Our question: at what pressure does the density of SrAl2PbO6 (P4/mmm) reach 7.02 g/cm³, within 0.01 g/cm³? We answer it with PET-OMAD-S calculations in UPET. The answer must come from the settings we can actually run. Those are 0, 1.5, 3 and 6 GPa, and only those.

Our starting point is 1.5 GPa. There the value is 6.95 g/cm³. So far the value is too low. Since pressure raises the density, the search moves to 6 GPa. That run gives 7.17 g/cm³. A linear estimate from the last two runs puts the target near 2.9 GPa. We take the closest setting we have, 3 GPa. The result is 7.02 g/cm³. This is within the tolerance, and the search ends. In total we made three runs.